# A screen of crystals that contain zinc by minimum direct gap

To find a crystal with a minimum direct gap of 2.69 eV, within 0.08 eV, candidates from a set of 8 crystals that contain zinc are calculated one by one. The calculations use EV93 in VASP. The calculations use structures that had first been relaxed with r2SCAN.

Below, the candidates are listed with their mean atomic mass, which did not need to be calculated for the search.

\begin{tabular}{lrr}
\hline
candidate & structure & mean atomic mass (u) \\
\hline
Zn2CdHgTe4 & R3m & 119.27 \\
Zn2CdO3 & P3m1 & 48.53 \\
ZnO2 & Pa-3 & 32.46 \\
Zn2CdHgSe4 & R3m & 94.96 \\
ZnCd4Te3Se2 & R3m & 105.58 \\
La2ZnSiO6 & R-3 & 46.73 \\
Zn2CdSe3 & P3m1 & 80.01 \\
ZnSnO3 & R3c & 46.42 \\
\hline
\end{tabular}

Within crystals that contain zinc, previous results show an opposite trend between the two properties: as the mean atomic mass increases, the minimum direct gap mostly decreases. The next candidate is chosen with this in mind.

The search begins with Zn2CdHgSe4, which gives 0.68 eV.

The last result is too low, so a crystal with a lower mean atomic mass is next: ZnSnO3, whose mean atomic mass is 46.42 u. It gives 1.73 eV.

To bring the result up, the search picks a crystal with a lower mean atomic mass: ZnO2 (32.46 u). It gives 2.73 eV.

This crystal meets the target of 2.69 eV, which ends the search.